**Selecting among crystals that contain aluminium by effective hole mass**

The question is which of 12 crystals that contain aluminium has an effective hole mass of 1.06 mₑ, within 0.06 mₑ. The effective hole mass is calculated with r2SCAN in GPAW 26.7.0, for one candidate at a time. The geometry of each crystal was relaxed beforehand, using PBEsol.

Earlier calculations give the minimum direct gap for every candidate. They are listed below.

\begin{tabular}{lr}
\hline
candidate & minimum direct gap (eV) \\
\hline
ScAlO3 (R3c) & 5.420 \\
Al3GaSb4 (I-42m) & 1.381 \\
VAlO4 (I4\_1/a) & 2.354 \\
Al3AsP2 (Imm2) & 1.920 \\
AlGa2As3 (P3m1) & 1.306 \\
ScAl2InN4 (P3m1) & 2.129 \\
AlInP2 (R3m) & 2.144 \\
YAl2InO6 (P-3m1) & 3.639 \\
TaAlO4 (I-4m2) & 2.999 \\
Al2Se3 (Cc) & 2.532 \\
AlGa2As2P (I-4m2) & 1.842 \\
GaAlP2 (R3m) & 2.357 \\
\hline
\end{tabular}

Earlier results for crystals that contain aluminium show that those with a larger minimum direct gap mostly have a larger effective hole mass. This guides the choice.

The first calculation is for GaAlP2. Its effective hole mass is 0.28 mₑ. The value is too low. So the search moves to a larger minimum direct gap. The next candidate is YAl2InO6 (3.639 eV), which gives 1.67 mₑ. A straight line through the last two results puts the target at a minimum direct gap of about 3.076 eV. Of the candidates left, TaAlO4 comes nearest, at 2.999 eV. It gives 2.69 mₑ. The result for TaAlO4 goes the wrong way. The minimum direct gap is therefore not the only factor. The search continues. Since the value lies above the target, we choose a smaller minimum direct gap and calculate Al2Se3 (2.532 eV), which gives 1.08 mₑ. The value is close enough to 1.06 mₑ. This crystal is therefore the answer.